Finding the biaxial strain in the (10-10) plane that gives AlGa3SbAs3 (P3m1) the wanted volume per atom

Our goal here: a volume per atom of 26.29 Å³ for AlGa3SbAs3 (P3m1), within 0.08 Å³, by choosing the right biaxial strain in the (10-10) plane. All runs are done with PET-OMat-S in UPET 0.3.1. The available settings are -2.4, -1.2, 0, +1.2 and +2.4 %. Nothing in between can be computed.

At 0 %, our first calculation gives 25.43 Å³. The result so far is too low. Since stretching a crystal usually gives it more volume, the next run uses +2.4 %, which gives 26.30 Å³.

The result lies within the tolerance, which completes the search. Between the runs, an interpolation puts exactly 26.29 Å³ at roughly +2.37 %.